Among 12 crystals that contain cobalt, we look for a quasiparticle mass enhancement of 1.521, give or take 0.050. The candidates are calculated one after another using PBEsol+DMFT in w2dynamics. Structural relaxation was done in a separate step with PBEsol, ahead of these calculations. The DMFT results are for the paramagnetic state at 600 K. Earlier calculations give the maximum lasting d-shell moment of each candidate, listed below.

| candidate | structure | max. lasting moment of a d shell (μB) |
|---|---|---|
| AlCoNiIr | Pmmm | 0.710 |
| CaCoNiSi2 | I-4m2 | 0.268 |
| BaCo2Ge2 | I4/mmm | 0.119 |
| FeCo3Si2 | P3m1 | 1.006 |
| CoNi2 | CdI2 type | 0.938 |
| MnCo | P4/mmm | 1.011 |
| Fe3Co4Ni | P-6m2 | 1.432 |
| Co3Mo | P6_3/mmc | 0.240 |
| CoNi5 | C2/m | 1.286 |
| Al7Co3Ni2Pt2 | P2/m | 0.384 |
| Ga2CoNi | P4/mmm | 0.186 |
| Co2NiRh | Pmm2 | 0.906 |

Earlier results for crystals that contain cobalt show that those with a larger maximum lasting d-shell moment mostly have a larger quasiparticle mass enhancement. We use this to guide the choice. The search begins with Fe3Co4Ni, which gives 2.480. That is too high, so the next candidate should have a smaller maximum lasting d-shell moment: Al7Co3Ni2Pt2, with 0.384 μB. It gives 1.500. With this result within the tolerance, we have found our crystal after two runs in total.